The task: find the biaxial strain in the (10-10) plane at which Ni4Si3Ge (R3) has an in-plane stress of −3.3 GPa, give or take 0.6 GPa. Calculations with PBE, run in VASP 6.6.1, will answer it. For this question, the allowed settings are -3, -1.5, +1.5 and +3 %. A run at any other setting is not possible.

As a first run, we take +3 %. This gives 6.0 GPa. So far the value is too high. Since more stretching needs more tensile stress, the next setting should lie on the side this points to, so we try −1.5 %. It gives −3.3 GPa. That is within the tolerance of the target, so the search is finished.